# Finding the biaxial strain in the (111) plane that gives LiF (rock salt) a target band gap

At which biaxial strain in the (111) plane does the band gap of LiF (rock salt) reach 8.711 eV, within 0.030 eV? Answered by WC calculations in FLEUR. Structures were relaxed beforehand with PBEsol. Choice of setting is restricted to -2, -1, 0, +1 and +2 %.

First run at 0 %: 9.085 eV.

The value is above target. One run does not show which way to go, so +1 % is tried next, giving 8.897 eV.

By a linear estimate the target lies at about +2.0 %. Next run at +2 %, the nearest setting: 8.714 eV.

The target of 8.711 eV is met within tolerance, so the search stops here.